Which of the 11 crystals of two elements has a volume per atom within 0.3 Å³ of 9.1 Å³? I calculated the candidates in turn with PBE+D3(BJ), using the unnamed plane-wave code. The candidates and their known mean atomic masses are as follows.

```
candidate            mean atomic mass (u)
Na2S (antifluorite)                 26.01
MgO (rock salt)                     20.15
C3N (P3m1)                          12.51
IrO2 (P4_2/mnm)                     74.74
Ga2O3 (P-3m1)                       37.49
AlFe (CsCl type)                    41.41
La2O3 (P-3m1)                       65.16
HfN (NiAs type)                     96.25
BN (P-1)                            12.41
PN (rock salt)                      22.49
CrO2 (CdI2 type)                    28.00
```

As a guide, earlier results for crystals of two elements suggest that a higher mean atomic mass usually goes with a larger volume per atom, and candidates are chosen on that basis.

1. For the first candidate, Ga2O3, the volume per atom comes out as 10.7 Å³.
2. Since the result is above the target, I chose a crystal with a lower mean atomic mass, namely CrO2 (28.00 u), which gave 10.8 Å³.
3. Contrary to the expected trend, CrO2 took the result further from the target. The mean atomic mass alone does not decide the outcome. Since the result is above the target, I chose a crystal with a lower mean atomic mass, namely MgO (20.15 u), which gave 9.3 Å³.

With this result, the crystal sought has been found, after three runs.